Following the band gap of PbTiO3 (cubic perovskite) as the pressure changes, up to the target value

The question here is at which pressure the band gap of PbTiO3 (cubic perovskite) reaches 2.660 eV, within 0.004 eV, and we answer it with HSE06 calculations in the unnamed code. The starting point is a set of structures relaxed with PBEsol, a different method from the one behind these results. We're limited here, because the only settings available for a run are 0, 2.5, 5, 7.5 and 10 GPa.

We start at 2.5 GPa, which gives 2.681 eV. Too high, but one run alone doesn't show the direction, so we try 0 GPa next and get 2.701 eV.

Following a straight line through the last two results lands us near 5.1 GPa. Running at the closest setting, 5 GPa, we get 2.659 eV. This lands close enough to 2.660 eV, so we are done after three runs.